Among 10 crystals of space group P-6m2, we searched for one with a transverse speed of sound of 2.78 km/s, within 0.04 km/s, calculating one candidate at a time with SevenNet at the SevenNet-l3i5 level. The mean nearest-neighbour distance of each candidate is known from earlier calculations and is listed in the following table.

```
candidate   mean nearest-neighbour distance (Å)
ScGaIn2O6                                2.0581
TaVN2                                    2.1284
ZrHfN2                                   2.2768
Ti2Ta3NbN6                               2.1838
ZrMoN2                                   2.2347
MgScInC                                  2.5071
TiCo6Mo                                  2.4912
Ti2Se2O                                  2.3321
CoCu7                                    2.5435
AlCo4Ge                                  2.3684
```

Since earlier results for crystals of space group P-6m2 show that a larger mean nearest-neighbour distance mostly goes with a lower transverse speed of sound, the candidates are chosen with this in mind.

The search starts with Ti2Ta3NbN6, which yields a transverse speed of sound of 3.40 km/s. The value lies above the target, and the next candidate, AlCo4Ge, has a larger mean nearest-neighbour distance of 2.3684 Å. It yields 2.76 km/s. As this value agrees with 2.78 km/s within the tolerance, this is the crystal sought, and the search ends here.